Matching a target surface energy within a set of films that contain copper

Using EAM in LAMMPS 22 Jul 2025, we look for a crystal with a surface energy of 1.589 J/m², within 0.040 J/m², among 12 films that contain copper. The candidates are calculated one by one. The following table shows the mean nearest-neighbour distance for all candidates, known from earlier calculations.

\begin{tabular}{lrrr}
\hline
candidate & crystal structure & film & mean nearest-neighbour distance (Å) \\
\hline
CoNi2Cu3(110) & Pmmm & 4.1 Å & 2.49 \\
NiCu6(100) & C2/m & 8.4 Å & 2.52 \\
FeCu3(110) & P4/mmm & 5.4 Å & 2.53 \\
CuAu3(110) & P4/mmm & 6.1 Å & 2.62 \\
TiCu2Mo(010) & Pmn2\_1 & 9.6 Å & 2.58 \\
AlCu3Pt4(100) & I4/mmm & 3.9 Å & 2.59 \\
Cu3AgPt(11-20) & R3m & 5.5 Å & 2.53 \\
Cu2Ag(11-20) & P-3m1 & 5.4 Å & 2.54 \\
TiAlCu2(110) & P4mm & 8.3 Å & 2.58 \\
Al2CuAg2(001) & Immm & 6.8 Å & 2.69 \\
Co3Cu(111) & Cu3Au type & 4.1 Å & 2.47 \\
TiNiCu(110) & I4mm & 11.1 Å & 2.53 \\
\hline
\end{tabular}

To choose the next candidate, we use a trend seen in earlier results for films that contain copper: those with a larger mean nearest-neighbour distance mostly have a lower surface energy. First we calculate TiCu2Mo(010) and obtain 1.347 J/m². Too low. Next is Cu2Ag(11-20), whose mean nearest-neighbour distance is smaller, at 2.54 Å. Its result is 1.356 J/m². The result is below the target. We therefore pick a crystal with a smaller mean nearest-neighbour distance, NiCu6(100) (2.52 Å), and get 2.217 J/m². We need a lower result, which points to a larger mean nearest-neighbour distance. FeCu3(110), with 2.53 Å, gives 1.554 J/m². We are within the tolerance now, so the search stops here with this crystal after four runs.